### A search over crystals that contain lithium for a chosen value of transverse speed of sound

The question is which of 12 crystals that contain lithium reaches a transverse speed of sound of 2.459 km/s, within 0.070 km/s. We answer it by calculating one candidate after the other with PBE in VASP.

Earlier calculations give the following values of volume per atom for the candidates.

| candidate | structure | volume per atom (Å³) |
|---|---|---|
| CsLi6BiO6 | R-3m | 11.56 |
| Li2ClF | P4/mmm | 13.20 |
| Li2AlGaGe2 | R3m | 18.19 |
| Li6CdO4 | P4_2/nmc | 10.11 |
| Li2MnCoP2 | P-4m2 | 13.45 |
| LiAl5S8 | F-43m | 18.19 |
| Li4MgHg3 | Im-3m | 18.45 |
| Li3PSe4 | I-42m | 23.46 |
| LiBeAs | P4/nmm | 14.51 |
| Ba2Li2AsP | Pmm2 | 26.61 |
| Li6CdCl8 | Fm-3m | 19.07 |
| SrLiN | P4_2/mmc | 18.29 |

A useful guide comes from earlier results for crystals that contain lithium. Those with a larger volume per atom mostly have a lower transverse speed of sound, so we pick candidates with this in mind. The first candidate is Li2AlGaGe2, and its transverse speed of sound comes out as 3.423 km/s. Too high, then, and so the next candidate should have a larger volume per atom. We take Li3PSe4 (23.46 Å³) and find 1.775 km/s. Too low, then, and so the next candidate should have a smaller volume per atom. We take Li6CdCl8 (19.07 Å³) and find 2.474 km/s. This crystal meets the requirement, which completes the search.